## Sifting through mercury-doped crystals for a given change in volume per atom

There are 11 mercury-doped crystals to choose from, and the target is a change in volume per atom of −0.76 %, within 0.10 %. Each candidate gets its own MACE-MPA-0+D3(BJ) calculation in MACE 0.3.16.

Previous calculations supply the distance to the site's neighbours for all of the candidates, collected here.

\begin{tabular}{lrrr}
\hline
candidate & crystal structure & defect & mean distance to neighbours (Å) \\
\hline
Al4TeSeS2 & P3m1 & Hg-doped, cell of 32 atoms & 2.682 \\
GaSe & P-6m2 & Hg-doped, +1\% biaxial strain in the (0001) plane, cell of 32 atoms & 2.645 \\
GaAlAs2 & P3m1 & Hg-doped, cell of 36 atoms & 2.614 \\
ScAlN2 & R-3m & Hg-doped, cell of 32 atoms & 2.273 \\
GaS & P6\_3/mmc & Hg-doped, cell of 32 atoms & 2.556 \\
AlGaH6 & Imma & Hg-doped, cell of 32 atoms & 1.921 \\
GaIn3TeSe3 & P3m1 & Hg-doped, cell of 32 atoms & 2.838 \\
AlGaIn2O6 & R3 & Hg-doped, cell of 40 atoms & 2.325 \\
Sc3AlGa2N6 & P3m1 & Hg-doped, cell of 36 atoms & 2.368 \\
Al2GaN3 & Cm & Hg-doped, cell of 36 atoms & 2.195 \\
Ga4SeS3 & Cm & Hg-doped, cell of 32 atoms & 2.633 \\
\hline
\end{tabular}

A useful pattern holds for mercury-doped crystals in earlier results: a larger distance to the site's neighbours mostly comes with a smaller change in volume per atom.

The first candidate is Hg-doped GaSe, and its change in volume per atom comes out as 0.33 %.

Since the value is above the target, Hg-doped GaIn3TeSe3 follows, its distance to the site's neighbours of 2.838 Å being larger. It returns −0.70 %.

This crystal fits, and the search ends here.